# Searching among crystals of three elements for a given formation energy

Calculations with MACE-MPA-0+D3(BJ) in MACE 0.3.16 are used to search 13 crystals of three elements for one whose formation energy comes to -2.3702 eV/atom, allowing a deviation of 0.1000 eV/atom, with one candidate calculated at a time.

Previous calculations supply the mean nearest-neighbour distance of all candidates considered here, which are listed in the following table.

| candidate | structure | mean nearest-neighbour distance (Å) |
|---|---|---|
| Al5Ga2As7 | C2 | 2.453 |
| ZrTiO4 | P2_1/c | 1.981 |
| Cd4HgTe5 | Cm | 2.833 |
| CsICl2 | R-3m | 2.823 |
| Hf2TeSe3 | P2_1/m | 2.699 |
| HfSnO4 | P2_1/m | 2.057 |
| Bi4As2Se3 | P-3m1 | 2.898 |
| GaInTe2 | P-6m2 | 2.686 |
| TaNb3Sb4 | Fdd2 | 2.779 |
| Hf3TiS8 | P-4m2 | 2.483 |
| K3SbO4 | P2/c | 2.236 |
| HfPbO3 | Amm2 | 2.116 |
| Mo3SeS5 | Cm | 2.422 |

For crystals of three elements, earlier results indicate that a larger mean nearest-neighbour distance mostly comes with a higher formation energy. This relation is used to direct the search.

Starting with Cd4HgTe5, the calculation gives a formation energy of -0.3039 eV/atom.

Since this is too high, a crystal with a smaller mean nearest-neighbour distance is taken next: K3SbO4, with a mean nearest-neighbour distance of 2.236 Å, which gives -1.7998 eV/atom.

The last two results, joined by a straight line, point to a mean nearest-neighbour distance of about 2.008 Å. The search therefore continues with ZrTiO4, whose mean nearest-neighbour distance of 1.981 Å is the closest among those left, and obtains -3.3435 eV/atom.

A linear estimate from the two latest results gives a mean nearest-neighbour distance of about 2.142 Å for the target, and HfPbO3, which at 2.116 Å comes nearest among the remaining crystals, gives -2.7899 eV/atom.

After four runs, the search ends without a match. Taken together with the rule that guided the selection, the results so far place the wanted crystal at a mean nearest-neighbour distance between 2.116 Å and 2.236 Å, yet none of the candidates still untried falls within that interval. The closest result obtained was that of HfPbO3, at -2.7899 eV/atom.